# Adjusting the strain along [0001] under uniaxial stress until LaYAl2O6 (R32) has the wanted volume per atom

You want to know what strain along [0001] under uniaxial stress brings the volume per atom of LaYAl2O6 (R32) to 10.593 Å³, give or take 0.010 Å³. I find out with PET-MAD-S 1.6 in UPET. I can run the calculations at -2, -1, 0, +1 and +2 % and at no other settings.

My first run is at 0 %. It gives 10.519 Å³. At this point the result is too low, and stretching a crystal usually gives it more volume. That points to +1 %, and the run there gives 10.589 Å³. This lies within the tolerance, so I stop the search.